For VW3S8 (Pmm2), we searched for the share of W replaced by Mo that brings the volume per atom to 17.10 Å³, allowing a deviation of 0.01 Å³, using PBE+D3(BJ) as implemented in VASP. Runs are available at 0, 33.3, 66.7 and 100 % and at no other settings.

A first run at 100 % returns 16.97 Å³. Because the first run was already at a limit of the range and came out too low, the remaining choices all fall on one side. 33.3 % was next in line and produced 17.08 Å³. The result moved toward the target without reaching it, so the next run goes further, to 0 %. It yields 17.10 Å³. The result falls within the tolerance, so this setting is the one we keep.

For reference, every run discussed so far is collected below in the order it was made.

\begin{tabular}{lr}
\hline
share replaced (\%) & volume per atom (Å³) \\
\hline
100 & 16.97 \\
33.3 & 17.08 \\
0 & 17.10 \\
\hline
\end{tabular}